We want the biaxial strain in the (001) plane that brings the in-plane stress of GaSb (zinc blende) to −0.767 GPa, give or take 0.070 GPa. Calculations with mBEEF, run in VASP 6.6.1, are used to find it. Only -2, -1, +1 and +2 % are on offer as run settings.

The first run, at −2 %, gives −0.989 GPa. Current result too low. Physically, more stretching needs more tensile stress. That points towards +1 %, which returns 0.772 GPa. Between −2 % and +1 % the value passes the target, so −1 % is tried next. Result: −0.617 GPa. Neither −2 % nor −1 % is close enough, although −0.767 GPa lies between their results and no setting exists in between. The nearer of the two is −1 %, at −0.617 GPa. A linear estimate gives roughly −1.4 % for the target.